Matching a wanted mean nearest-neighbour distance for Pt2SiGe (Pmma) by adjusting the biaxial strain in the (001) plane

Find the biaxial strain in the (001) plane for which the mean nearest-neighbour distance of Pt2SiGe (Pmma) is 2.50 Å, to within 0.01 Å. The mean nearest-neighbour distance comes from PET-OMat-S calculations in UPET. The available settings are -1.5, 0, +1.5 and +3 %. There are no runs at any other setting.

At 0 %, the result is 2.48 Å. Too low, and one run alone gives no direction. At +3 % the result is 2.45 Å. On a straight line through the last two results, the target sits at about -2.0 %. At -1.5 %, the nearest setting, we get 2.50 Å. That is within the tolerance, so the search stops here.